Here we search for the biaxial strain in the (11-20) plane that gives ZnCdO2 (R3m) a maximum zone-centre phonon frequency without LO shift of 505.69 cm⁻¹, within 0.70 cm⁻¹. Each run is a calculation with PBE in VASP. One practical point before we go on: calculations can be done only at -1, -0.5, 0, +0.5 and +1 %.

We start at -1 % and get 519.68 cm⁻¹. Here is what we know so far: the first run used the end of the range, and its value is too high. The remaining settings all lie on one side of it. Trying 0 % next, we get 513.12 cm⁻¹.

If we draw a straight line through the last two results, it hits the target at about +1.13 %. We run the nearest available setting, +1 %, and get 505.46 cm⁻¹. That is close enough to the target of 505.69 cm⁻¹, so the search stops here after three runs.